We calculate the volume per atom of GaS (P6_3/mmc) with r2SCAN+D3(BJ) in the unnamed code at several values of the biaxial strain in the (0001) plane until it equals 22.545 Å³ within 0.070 Å³. Only the settings -1.5, 0, +1.5 and +3 % are available for runs.

First, at 0 %, the result is 21.558 Å³. The current value is too low. As stretching a crystal usually gives it more volume, +3 % is the setting to try next. It gives 22.497 Å³. This is within the tolerance of the target, so the search ends.